Using PBE in GPAW 26.7.0, we searched for the biaxial strain in the (001) plane at which the density of Cs2RbBiF6 (Fm-3m) came to 4.45 g/cm³, within 0.01 g/cm³. Runs were possible only at the settings -0.8, 0, +0.8 and +1.6 %, so the calculations were limited to these values.

The search began at +1.6 %, with a result of 4.39 g/cm³. At this point the value was too low. From physics, stretching a crystal usually lowers its density. Following this, +0.8 % was run next and gave 4.45 g/cm³. This result was close enough to the target of 4.45 g/cm³, and the search was stopped after two runs.